### Identifying a crystal with a specified minimum direct gap among crystals of space group Cmm2

We looked for a minimum direct gap of 0.70 eV, within 0.09 eV, among 9 crystals of space group Cmm2. One candidate at a time was calculated with LAK in VASP. The geometries come from an earlier relaxation with r2SCAN.

For all candidates, the mean atomic mass is known in advance, as listed below.

\begin{tabular}{lr}
\hline
candidate & mean atomic mass (u) \\
\hline
Ba3ZrTi2O9 & 49.53 \\
V2WO8 & 37.61 \\
Si5GeSn2 & 56.31 \\
Sr2Ca2As2O & 60.18 \\
Ba3Ti2SnO9 & 51.36 \\
Zn2CdHgTe2Se2 & 107.11 \\
TaVIr2O8 & 62.03 \\
V2MoO8 & 29.62 \\
AlGa3Sb2As2 & 78.69 \\
\hline
\end{tabular}

For crystals of space group Cmm2, earlier results indicate that the minimum direct gap is mostly smaller where the mean atomic mass is higher. The choice of candidates follows this trend.

1. For the first candidate, V2MoO8, the minimum direct gap came out as 1.84 eV.
2. With the result above the target, we turned to Si5GeSn2, whose mean atomic mass of 56.31 u is higher. It yielded 0.68 eV.

It is therefore the crystal that was looked for. The search required two runs.